This search aims to find which of 10 films with (0001) faces reaches a work function of 5.343 eV, to within 0.040 eV. The calculations use PBEsol in Quantum ESPRESSO 7.5, one crystal after another. Earlier calculations already provide the mean nearest-neighbour distance of each candidate, listed in the table below.

| candidate | crystal structure | film | mean nearest-neighbour distance (Å) |
|---|---|---|---|
| TaNb2Ru9(0001) | P-3m1 | 20.0 Å | 2.666 |
| Zr3Nb2(0001) | – | 13 Å, Nb at the surface | 2.972 |
| TiAg(0001) | – | 9 Å, Ag at the surface | 2.781 |
| Al3Cu2(0001) | P-3m1 | 10.0 Å | 2.477 |
| Li(0001) | hcp | 5.0 Å | 2.915 |
| TiCoO3(0001) | R-3 | 4.6 Å | 1.845 |
| In3Ag2(0001) | P-3m1 | 11.7 Å | 2.861 |
| Cu(0001) | hcp | 6.2 Å | 2.507 |
| Nb3Te4(0001) | P6_3/m | 3.6 Å | 2.715 |
| VSi2(0001) | P6_222 | 6.3 Å | 2.470 |

Among films with (0001) faces, the mean nearest-neighbour distance and the work function tend to move in opposite directions in earlier results, so a larger mean nearest-neighbour distance points to a smaller work function. This helps decide where to look. The first candidate is Al3Cu2(0001), and its work function comes out at 4.196 eV. Since the value is below the target, the search moves to a crystal with a smaller mean nearest-neighbour distance, namely TiCoO3(0001) (1.845 Å), which gives 5.330 eV. This result is close enough to the target of 5.343 eV, which makes this crystal the one sought.